**Target mean nearest-neighbour distance of GaSb (zinc blende) reached through the shear strain between [001] and [110]**

The aim is a mean nearest-neighbour distance of 2.629 Å for GaSb (zinc blende), within 0.001 Å. The shear strain between [001] and [110] required is searched for with PET-OMAD-S in UPET 0.3.1. No settings other than 0, +1.2, +2.4 and +3.6 % were considered in the runs.

A first run at 0 % gives 2.646 Å. A value that is too high was obtained in the first run, which used the extreme setting. Only one side is therefore left, and +1.2 % is run next, giving 2.640 Å. A linear estimate from the last two runs places the target at about +3.4 %, so the nearest available setting, +3.6 %, is used. It gives 2.629 Å. This is within the tolerance, and the search is ended.